Calculations with MACE-MPA-0 in MACE are used to find a suitable share of Ga replaced by Al for InGaZnO4 (R3m). The target is a lattice parameter a of 3.318 Å. The tolerance is 0.003 Å. Only the settings 0, 33.3, 66.7 and 100 % are available for runs.

A first calculation is made at 33.3 %. It returns 3.340 Å. The first value exceeds the target. To find the direction, a second run is made at 100 %. Its result is 3.296 Å. The linear estimate through the two latest points is 67 %. Rounded to an available setting, this is 66.7 %. The calculation there gives 3.317 Å. This value lies within the tolerance. The search is complete after three runs.